Which of 12 crystals of space group Amm2 has a density of 4.28 g/cm³, within 0.20 g/cm³? Candidates were calculated one after another with r2SCAN in the unnamed code.

Known values of the mean atomic mass for all candidates are given in the following table.

| candidate | mean atomic mass (u) |
|---|---|
| Y3BiSe2O4 | 69.8 |
| Mo6BC3 | 62.3 |
| Ni2CuSn | 74.9 |
| KScZr2O6 | 36.2 |
| Mg5Al3 | 25.3 |
| Ta6CN5 | 97.3 |
| CoCu | 61.2 |
| LiY3Mg3Ag2 | 62.5 |
| WMoSi3Ge | 72.8 |
| KHf2FeO6 | 54.8 |
| MgIn | 69.6 |
| Zr3TiN4O2 | 41.0 |

In earlier results for crystals of space group Amm2, those with a higher mean atomic mass were mostly found to have a higher density, and the candidates were selected accordingly.

The first candidate, MgIn, gives a density of 4.89 g/cm³.

With the value above the target, we turned to LiY3Mg3Ag2, whose mean atomic mass is lower at 62.5 u, giving 4.28 g/cm³.

Since its value matches the target of 4.28 g/cm³ within the tolerance, this crystal is the one that was looked for.